Biaxial strain in the (100) plane as a control on the band gap of SiO2 (Ima2)

We search for the biaxial strain in the (100) plane that brings the band gap of SiO2 (Ima2) to 7.158 eV within 0.005 eV, using PBE in CP2K 2026.2. We take the crystal structures as relaxed with PBEsol and do not relax them again. Runs are available at 0, +0.75, +1.5 and +2.25 % and at no other setting.

The first run, at 0 %, gives 7.216 eV. The opening run at the edge of the range returns a value above the target. That leaves settings on one side only, and +0.75 % comes next, with a result of 7.189 eV. The linear estimate from the last two runs points to about +1.61 %, so we run at +1.5 %, the closest available setting. It yields 7.158 eV. The result lies within the tolerance, which ends the search after three runs.